# The work function of films with (100) faces: a targeted search

Which of 8 films with (100) faces has a work function of 4.2 eV, within 0.1 eV? The work function was calculated for one candidate at a time with PBE in GPAW. The table below gives, for each candidate, the mean nearest-neighbour distance obtained in earlier calculations.

```
candidate,crystal structure,film,mean nearest-neighbour distance (Å)
MgZn(100),–,"8 Å, Mg at the surface",2.7577
NaCdAu2Ge2(100),Imm2,8.6 Å,2.7066
Si3Ge2C(100),I-4m2,5.5 Å,2.1837
HfSiSe(100),P4/nmm,5.3 Å,2.6254
Ni2SiGe(100),Pmn2_1,3.4 Å,2.2289
HfSi(100),NiAs type,9.4 Å,2.6580
AuRhPb4(100),I422,7.1 Å,2.8023
LaPd2Ge2(100),I4/mmm,6.6 Å,2.6386
```

For films with (100) faces, earlier results indicate that the work function is mostly smaller where the mean nearest-neighbour distance is larger. The choice of candidates follows this tendency. A first calculation on NaCdAu2Ge2(100) yields 3.9 eV. The value lies below the target. HfSiSe(100), whose mean nearest-neighbour distance is smaller at 2.6254 Å, is therefore calculated next and gives 4.7 eV. Linear estimate from the last two results: a mean nearest-neighbour distance of about 2.6761 Å. The closest remaining candidate is HfSi(100), at 2.6580 Å. It gives 4.4 eV. With three runs completed, the search is closed without a result. The wanted crystal is expected to have a mean nearest-neighbour distance somewhere between 2.6580 Å and 2.7066 Å, according to the results and the rule followed throughout, and no untried candidate meets this condition. The closest value was 4.4 eV, found for HfSi(100).